# Locating the biaxial strain in the (0001) plane that gives HfSe2 (CdI2 type) a chosen maximum zone-centre phonon frequency without LO shift

For HfSe2 (CdI2 type), the question is which biaxial strain in the (0001) plane gives a maximum zone-centre phonon frequency without LO shift of 221.00 cm⁻¹, to within 2.00 cm⁻¹. It is answered with rev-vdW-DF2 calculations in CP2K 2026.2. The choice of setting is confined to -3, -1.5, 0, +1.5 and +3 %.

A first run at 0 % yields 215.09 cm⁻¹. The value is too low. With only one run the direction is unknown, so a second run follows at -3 %, giving 228.83 cm⁻¹. A straight line through the last two runs reaches the target at about -1.3 %. The nearest available setting is -1.5 %, which gives 221.99 cm⁻¹. That is close enough to 221.00 cm⁻¹, and the search finishes here.